At what biaxial strain in the (10-10) plane does the volume per atom of Ti2SiC (R-3m) come to 12.656 Å³, within 0.030 Å³? To find out, calculations were run with PBEsol in the unnamed code. Calculations are available only at the settings -0.75, 0, +0.75 and +1.5 %.

The initial run is made at 0 % and gives 12.734 Å³. At this stage the value was too high. It is known that stretching a crystal usually gives it more volume. The search therefore turned to −0.75 %, and the result was 12.607 Å³. No setting satisfies the tolerance in this case. The results for −0.75 % and 0 %, which are neighbours among the available settings, bracket the target of 12.656 Å³ without either coming close enough. The best of them is −0.75 %, with 12.607 Å³. On a straight line between the two results, the target corresponds to about −0.46 %.